## Finding the biaxial strain in the (001) plane that gives Li2MnF6 (P4_2/mnm) the wanted mean nearest-neighbour distance

The goal is a mean nearest-neighbour distance of 1.8570 Å for Li2MnF6 (P4_2/mnm), within 0.0009 Å. We change the biaxial strain in the (001) plane and calculate the mean nearest-neighbour distance with PBEsol, using VASP. The available settings are -2.4, -1.6, -0.8 and 0 %. No other values can be used.

The search starts at -1.6 %, with a result of 1.8456 Å.

The value so far is too low. Since stretching a crystal usually moves its atoms apart, we move to -0.8 %. It gives 1.8514 Å.

A straight line through the last two points crosses the target near -0.03 %. The closest setting we can run is 0 %. It gives 1.8570 Å.

This lies within the tolerance. The search took three runs.